**Determining the strain along [001] under uniaxial stress that yields a target minimum direct gap in CsAu (CsCl type)**

This section seeks the strain along [001] under uniaxial stress for which CsAu (CsCl type) attains a minimum direct gap of 1.341 eV, allowing a deviation of 0.005 eV. The minimum direct gap is calculated with PBE using FLEUR MaX-R8.1. The crystal structures used in these calculations had previously been relaxed with PBEsol. Runs were possible at -3.6, -2.4, -1.2 and 0 % only, and the discussion below is confined to these settings.

As a starting point, the calculation at 0 % gives 1.400 eV.

An extreme setting was chosen for the first run, and the result exceeds the target. Consequently the search is confined to one side of the range. The next run, at -1.2 %, returns 1.374 eV.

Drawing a straight line through the two most recent results, the target would be met at approximately -2.7 %. The calculation is therefore made at -2.4 %, the nearest available setting, and gives 1.343 eV.

As this value is within the tolerance of the target, the search is concluded, having required three runs in total.